**Finding the biaxial strain in the (0001) plane that gives La2CdMoO6 (R-3) the wanted volume per atom**

Using PBEsol in Quantum ESPRESSO 7.5, we look for the biaxial strain in the (0001) plane at which La2CdMoO6 (R-3) reaches a volume per atom of 13.595 Å³, allowing 0.030 Å³ either way. The available settings are -3, -2, -1 and 0 %, and no others can be run.

Starting at 0 %, we get 13.671 Å³. Running -1 % next gives 13.542 Å³. The choice of side comes from the fact that stretching a crystal usually gives it more volume, and the value before it was too high. This search finishes without a setting inside the tolerance. The closest result is 13.542 Å³, from -1 %. The target of 13.595 Å³ falls between the results of the neighbouring settings -1 % and 0 %, and a straight-line estimate places it near -0.6 %.